We searched 11 films with (100) faces for a crystal whose ionisation energy equals 4.49 eV to within 0.08 eV, calculating one candidate at a time with PBEsol in GPAW. Values of the band gap from earlier calculations are given for all candidates in the table that follows.

| candidate | crystal structure | film | band gap (eV) |
|---|---|---|---|
| MgSiO3(100) | C2/m | 12.3 Å | 4.568 |
| BaSeS3(100) | P2_1/m | 21.7 Å | 0.983 |
| TeSe5(100) | C2 | 5.3 Å | 0.440 |
| ZrGeO4(100) | I-4m2 | 5.7 Å | 2.653 |
| HfO2(100) | P4_2/nmc | 14.2 Å | 3.754 |
| SiGe3(100) | C2/m | 13.0 Å, H-capped | 0.654 |
| Ca2Sb(100) | I4/mmm | 4.7 Å | 0.402 |
| Rb2CdCl4(100) | I4/mmm | 10.4 Å | 3.238 |
| Al2AsP(100) | Pmn2_1 | 9.8 Å | 1.626 |
| SiGeSn(100) | Ima2 | 4.1 Å, H-capped | 1.770 |
| Hf2SO3(100) | – | 10 Å, S at the surface | 1.466 |

Earlier results for films with (100) faces showed that those with a larger band gap mostly had a higher ionisation energy. This guided the choice of candidates.

Starting with MgSiO3(100), we obtained 7.75 eV.

The value was above the target. A crystal with a smaller band gap, BaSeS3(100) at 0.983 eV, was calculated next and yielded 4.75 eV.

A linear estimate from the two most recent results put the target near a band gap of 0.672 eV. The closest remaining candidate was SiGe3(100), with 0.654 eV, which yielded 4.47 eV.

This value agreed with the target of 4.49 eV within the tolerance, and the crystal was taken as the one sought.